**Volume per atom of ZnO (rock salt) as a function of share of Zn replaced by Mg**

At which share of Zn replaced by Mg does the volume per atom of ZnO (rock salt) come to 9.89 Å³, within a tolerance of 0.02 Å³? This is established through calculations with PBE using SIESTA 5.4.2. Results can be obtained at 0, 25, 50, 75 and 100 %, and at no other settings.

The starting point is 25 %, which gives 10.04 Å³. The result lies above the target. Since one run alone does not show which way to go, a further calculation follows at 75 %. It yields 9.88 Å³. With this result the target of 9.89 Å³ is met within the tolerance, and the search is complete.